## On the pressure at which HfTi7Si7Ge (Pm) attains a set density

At which pressure does the density of HfTi7Si7Ge (Pm) come to 5.571 g/cm³, within 0.008 g/cm³? Calculations with PBEsol, run in GPAW, are used to answer this. The available settings are limited to 0, 1.5, 3 and 4.5 GPa.

At 0 GPa, the first result is 5.422 g/cm³. The value so far is too low. Since pressure raises the density, 3 GPa was run next. It gave 5.524 g/cm³. The last two runs, joined by a straight line, point to about 4.4 GPa. At 4.5 GPa, the nearest available, 5.573 g/cm³ is obtained. This is within the tolerance of the target, and the search ends.